## Which of the crystals of space group I4/mmm meets a set minimum direct gap

Using Quantum ESPRESSO with LDA, we calculate the minimum direct gap of 12 crystals of space group I4/mmm one at a time, until one reaches 2.49 eV within 0.08 eV. The structures had been relaxed beforehand with PBEsol. Known values of mean atomic mass for all candidates:

| candidate | mean atomic mass (u) |
|---|---|
| KAgO | 54 |
| AlIn4N5 | 56 |
| K2SrTa2O7 | 53 |
| Ba2ZnN2 | 74 |
| Ca2ZnN2 | 35 |
| Ba4ZrHfTi2O12 | 55 |
| BaSe2 | 98 |
| Ta2O5 | 63 |
| SrLi2Ta2O7 | 48 |
| Pb5Te4S | 158 |
| Mg2ZnO3 | 27 |
| Li3SbO4 | 26 |

For crystals of space group I4/mmm, earlier results mostly pair a higher mean atomic mass with a smaller minimum direct gap. Candidates are picked with this in mind.

A first run on Ta2O5 yields 1.56 eV.

With the result too low, we turn to Mg2ZnO3, which has a lower mean atomic mass (27 u). Result: 3.36 eV.

The linear estimate from the last two results is a mean atomic mass of about 44 u. SrLi2Ta2O7, with 48 u, is nearest among those left and gives 2.52 eV.

With this result, the crystal that was looked for is found after three runs.